At which pressure does the Fermi velocity of SiPbC2 (Pmm2) reach 7.98 ×10⁵ m/s, within 0.01 ×10⁵ m/s? rev-vdW-DF2 calculations in VASP 6.6.1 answer this. Only the settings 0, 0.5, 1, 1.5 and 2 GPa can be computed.

The first run, at 0 GPa, gives 7.94 ×10⁵ m/s. An extreme setting was tried first and returned a value below the target. The search continues on the one side left, with 1 GPa, which gives 8.01 ×10⁵ m/s.

The linear estimate from the last two runs is about 0.57 GPa. The closest setting available is 0.5 GPa, which gives 7.98 ×10⁵ m/s. The result lies close enough to 7.98 ×10⁵ m/s, within the tolerance, and the search is complete.